This search goes through 11 crystals that contain aluminium to find one with an effective hole mass of 1.166 mₑ, within 0.060 mₑ. Candidates are calculated one by one with PBEsol, using VASP. Before choosing, we collect what is already known. Earlier calculations provide the minimum direct gap for each candidate:

\begin{tabular}{lr}
\hline
candidate & minimum direct gap (eV) \\
\hline
Al2B2AsP3 (Amm2) & 0.427 \\
Al3InP4 (Pm) & 1.659 \\
Al3B2As3P2 (Imm2) & 0.319 \\
Al4InN5 (R3m) & 1.317 \\
AlAgW2O8 (C2/c) & 1.881 \\
TaAlO4 (I-4m2) & 2.493 \\
Y2AlGaN4 (I-4) & 2.728 \\
AlCdNO (Pmc2\_1) & 1.477 \\
AlInSe3 (Cm) & 1.091 \\
AlCd2AgTe4 (I-42m) & 0.860 \\
AlGaIn3P5 (Imm2) & 1.084 \\
\hline
\end{tabular}

The choice is guided by earlier results for crystals that contain aluminium. In these, the crystals with a larger minimum direct gap mostly also have a larger effective hole mass.

Candidate 1 is AlCdNO, with a calculated effective hole mass of 1.053 mₑ. This is too low, so the next candidate should have a larger minimum direct gap. We take Al3InP4, whose minimum direct gap is 1.659 eV. It gives 0.366 mₑ. Al3InP4 gives a result further from the target, although the rule of thumb suggested otherwise. Other factors besides the minimum direct gap play a role. The search continues. To raise the result, we choose a larger minimum direct gap. The candidate Y2AlGaN4 (2.728 eV) gives 1.130 mₑ. This crystal meets the target of 1.166 mₑ within the tolerance. The search ends here, after three runs.